To identify the pressure giving a Fermi velocity of 3.390 ×10⁵ m/s (tolerance 0.010 ×10⁵ m/s) for CoMo2 (fluorite), we performed PBE calculations in FLEUR at several settings. Runs are available at 0, 2.5, 5 and 10 GPa and at no other settings.

At 0 GPa, the calculated value is 3.186 ×10⁵ m/s. Since the first run was made at an extreme setting and the value obtained was too low, the remaining settings all lie on one side. Of these, 2.5 GPa is the next, and it gives 3.249 ×10⁵ m/s. A straight line through the last two runs reaches the target at about 8.1 GPa. The nearest available setting is 10 GPa, which gives 3.385 ×10⁵ m/s. This meets the target within the tolerance, and the search is therefore complete.